## A crystal with a given minimum direct gap among crystals of two elements

Which of 10 crystals of two elements has a minimum direct gap of 1.8 eV, within 0.2 eV? The minimum direct gap is calculated with LDA in GPAW, one candidate at a time. Before these calculations, all structures were relaxed with a different method, PBEsol. Each candidate comes with its mean atomic mass, which is already known:

```
candidate	structure	mean atomic mass (u)
Nb2O5	C2/m	37.97
GaN	zinc blende	41.87
GeO2	Pbcn	34.88
NaI	CsCl type	74.95
ZrO2	Pca2_1	41.07
SiO2	P1	20.03
ZnSe	P6_3mc	72.18
BeO	P4_2/mnm	12.51
TiO2	P4_12_12	26.62
GeS	R3m	52.34
```

For crystals of two elements, earlier results link mean atomic mass and minimum direct gap: where the mean atomic mass is higher, the minimum direct gap is mostly smaller. This trend guides the choice.

We start with ZrO2 and obtain 3.9 eV. The result is too high. With a higher mean atomic mass of 52.34 u, GeS is next and gives 0.3 eV. A straight line through the last two results puts the target at a mean atomic mass of about 47.64 u. Of the remaining candidates, GaN comes nearest, at 41.87 u, and gives 1.9 eV. That meets the tolerance. The search ends here after three runs.